### Controlling the density of BaSi2 (CdI2 type) with the strain along [0001] under uniaxial stress: a worked exercise

Our target is a density of 4.260 g/cm³ for BaSi2 (CdI2 type), with a tolerance of 0.006 g/cm³. The quantity to vary is the strain along [0001] under uniaxial stress. Calculations are done with OFR2 in VASP 6.6.1. The allowed settings are -2.4, -1.2, 0, +1.2 and +2.4 %, and no others.

At −2.4 %, the calculation gives 4.360 g/cm³.

Physics helps here: stretching a crystal usually lowers its density. The current value is too high. So we move to −1.2 %. Its result is 4.328 g/cm³.

The linear estimate is +1.4 %. Of the available settings, +1.2 % is nearest. It yields 4.263 g/cm³.

The tolerance is met. The search took three runs.